We seek, among 12 crystals that contain zirconium, a crystal whose Fermi velocity is 6.902 ×10⁵ m/s to within 0.200 ×10⁵ m/s. Each candidate is calculated in turn using PBE in Quantum ESPRESSO. Before the calculations, each structure was relaxed using PBEsol.

The mean atomic mass is already known for each candidate:

```json
[
  {"candidate": "YZrHf2 (P-6m2)", "mean atomic mass (u)": 134},
  {"candidate": "ZrNb (P2_1/m)", "mean atomic mass (u)": 92},
  {"candidate": "Zr2CoCu (Pm)", "mean atomic mass (u)": 76},
  {"candidate": "ZrNbCN (R3m)", "mean atomic mass (u)": 53},
  {"candidate": "Zr2CN (R-3m)", "mean atomic mass (u)": 52},
  {"candidate": "ZrHf (CsCl type)", "mean atomic mass (u)": 135},
  {"candidate": "LiZr2Hf (Pmm2)", "mean atomic mass (u)": 92},
  {"candidate": "Zr2CN (P4/mmm)", "mean atomic mass (u)": 52},
  {"candidate": "ZrHfCN (P3m1)", "mean atomic mass (u)": 74},
  {"candidate": "ZrTiC2 (P4/mmm)", "mean atomic mass (u)": 41},
  {"candidate": "ZrN (rock salt)", "mean atomic mass (u)": 53},
  {"candidate": "ZrAlN2 (P-3m1)", "mean atomic mass (u)": 37}
]
```

In earlier results for crystals that contain zirconium, crystals with a higher mean atomic mass mostly have a lower Fermi velocity. This rule, which applies to crystals that contain zirconium, directs the search.

For Zr2CoCu, the first candidate, the calculation gives 2.307 ×10⁵ m/s. The result falls short of the target. We therefore choose ZrAlN2, whose mean atomic mass is lower (37 u), and obtain 7.013 ×10⁵ m/s. This is the required crystal. The search took two runs.